The question here is which of 8 crystals that contain zinc has an effective hole mass of 0.609 mₑ, to within 0.010 mₑ. I calculated the effective hole mass of the candidates one after another with LDA, using CP2K. Earlier calculations provide the minimum direct gap for each of the candidates. These values are collected in the table below.

| candidate | minimum direct gap (eV) |
|---|---|
| ZnGeN2 (R-3m) | 1.14 |
| ZnO (zinc blende) | 0.64 |
| Zn3Hg2SeS4 (Imm2) | 0.42 |
| Zn3CdHgS5 (R3m) | 0.60 |
| ZnCd3Te2Se2 (Cm) | 0.40 |
| Zn2Sn2SeS3 (P3m1) | 1.14 |
| ZnPbSe2 (Cm) | 0.88 |
| Zn6Te2SeS3 (Pmm2) | 1.07 |

Within crystals that contain zinc, earlier calculations show that the effective hole mass mostly rises together with the minimum direct gap, such that a larger minimum direct gap means a larger effective hole mass. The search followed this trend.

My first calculation was for ZnPbSe2, giving 0.251 mₑ.

The value falls short of the target. I therefore chose a candidate with a larger minimum direct gap, namely ZnGeN2 (1.14 eV), and obtained 0.615 mₑ.

With this result inside the tolerance, I identified this crystal as the one sought.